**Lattice parameter c of BaSrPdO3 (Imm2) as a function of pressure**

Task: find the pressure that brings the lattice parameter c of BaSrPdO3 (Imm2) to 12.6830 Å (tolerance 0.0100 Å). Method: PBEsol, program: VASP. The set of settings for which results can be obtained is limited to 0, 3, 6 and 12 GPa.

The search begins at 0 GPa, where the value is 12.9852 Å.

The value so far is too high. Since pressure usually shortens the lattice parameters, the next run uses 3 GPa. It gives 12.8958 Å.

The linear estimate from the last two runs is about 10.1 GPa. The next run is at the nearest setting, 12 GPa, and gives 12.6895 Å.

The tolerance is met, so no further run is needed.